# Screening crystals of space group Imm2 by band gap

Among 12 crystals of space group Imm2, we look for a band gap of 0.926 eV, with a tolerance of 0.100 eV. The band gap is calculated with HSE06 in VASP, one crystal after another. Before these calculations, all structures had been relaxed with PBEsol. Each candidate's mean atomic mass is available in advance, as listed below.

```
candidate    mean atomic mass (u)
TaNbSb2                       129
YScAlN3                        34
In3SbP2                        88
Si3Ge2Sn                       58
Sr6GeSnO2                      75
B3PN2                          15
ZrTiSnPbO6                     56
Zn2HgS3                        71
Al3P2N                         26
ScAl2InO6                      31
Al3Ga2As3P2                    51
GaIn4Sb5                      114
```

In earlier results for crystals of space group Imm2, a higher mean atomic mass usually came with a smaller band gap. The search makes use of this. Our first choice is Sr6GeSnO2, with a result of 0.381 eV. This is too low, so we go to a crystal with a lower mean atomic mass: Si3Ge2Sn, whose mean atomic mass is 58 u. It gives 0.910 eV. This crystal meets the target of 0.926 eV, so the search stops after two runs.